**N (Immm): steering its minimum direct gap with the pressure**

Calculations with LDA in ABINIT are used to find the pressure at which the minimum direct gap of N (Immm) comes to 6.964 eV, within 0.030 eV. Before these calculations, the crystal structures were relaxed with HSE06+D3. The available runs cover 0, 1.5, 3 and 6 GPa and nothing in between.

A first run at 0 GPa returns 7.233 eV. The search began at one boundary of the settings, where the value proved too high. Moving to the only side left, it tries 3 GPa and finds 6.843 eV. Treating the change between the last two runs as linear, we expect the target near 2.1 GPa. The run at 1.5 GPa, the nearest available, gives 6.977 eV. This result falls inside the tolerance, and the search stops here.